Goal: one of 10 crystals of space group I4/mmm with a mean nearest-neighbour distance of 2.5312 Å, within 0.0100 Å. Candidates are calculated singly with EAM in LAMMPS. I start from the known mean atomic mass of the candidates, listed here.

| candidate | mean atomic mass (u) |
|---|---|
| TaPd8 | 114.7 |
| Cu5Ag3 | 80.2 |
| Au | 197.0 |
| Cu3Au | 96.9 |
| Al2CoNi | 42.9 |
| Ta8Pd | 172.7 |
| Pd2Pt3 | 159.6 |
| Ta8W | 181.3 |
| Fe2CoCu | 58.5 |
| CuAu2 | 152.5 |

The choice follows what earlier results show for crystals of space group I4/mmm, namely that the mean nearest-neighbour distance tends to rise with the mean atomic mass.

The first candidate is Al2CoNi, with a mean nearest-neighbour distance of 2.4574 Å. Too low, so I move to a higher mean atomic mass and pick Cu5Ag3 (80.2 u). The result is 2.7033 Å. From the last two results, a linear estimate puts the target at a mean atomic mass of about 54.1 u. Among the remaining crystals, Fe2CoCu is closest with 58.5 u. It gives 2.5275 Å. That matches the target of 2.5312 Å within the tolerance, and I stop after three runs.